Using Quantum ESPRESSO 7.5 at the PBEsol level, I search for the strain along [001] under uniaxial stress that brings the minimum direct gap of TlBr (rock salt) to 1.817 eV, with a tolerance of 0.008 eV. Only the settings -1.2, 0, +1.2 and +2.4 % could be computed, so the answer has to be chosen from among them.

At 0 %, the first calculation yields 1.839 eV. This is too high, and a single run does not show which direction to take, so I run a second calculation at −1.2 %. It gives 1.800 eV. I could not find a setting that reaches 1.817 eV within the tolerance. The neighbouring settings −1.2 % and 0 % bracket the target, yet both miss it. I report −1.2 % as the closest, at 1.800 eV, and a straight line between the two results crosses the target at roughly −0.7 %.